Calculations with PBEsol in VASP were used to find the pressure that brought the lattice parameter a of Sc5C3N (P6_3mc) to 3.6985 Å, within 0.0030 Å. Runs were possible only at 0, 1.5, 3 and 6 GPa.

A first calculation at 0 GPa gave 3.7147 Å.

Since the value was too high and pressure usually shortens the lattice parameters, the setting was moved to 3 GPa. That run gave 3.6869 Å.

The last two results, joined by a straight line, put the target near 1.7 GPa. The next run was at 1.5 GPa, the closest available, and gave 3.7003 Å.

The result lay within the tolerance, so the search stopped there.